Using PET-MAD-S 1.6 in UPET 0.3.1, we look through 10 crystals that contain tin one by one for a bulk modulus of 91.44 GPa, within 2.00 GPa.

We already have the formation energies of all the candidates from earlier work:

```
candidate     structure  formation energy (eV/atom)
In5Ag4Sn3            Cm                        0.01
AgSn2As2           R-3m                        0.03
Si3Ge2Sn           Imm2                        0.08
Si2Ge2SnC            Cm                        0.29
Cu4AgSn           F-43m                        0.04
Mg2GeSnAs2P2         C2                       -0.38
Sn4Se3S5             Cm                       -0.48
CuAuSn2              R3                       -0.05
SnS2              Fd-3m                       -0.52
Cu3Ag3Sn2            Pm                        0.09
```

In earlier work on crystals that contain tin, the bulk modulus has generally been higher where the formation energy is higher, so we pick candidates with that in mind.

1. The first candidate is AgSn2As2, and its bulk modulus comes out as 50.17 GPa.
2. Too low, then, so we look for a higher formation energy and pick Si2Ge2SnC (0.29 eV/atom). The result is 92.11 GPa.

This crystal is the one sought, which ends the search after two runs.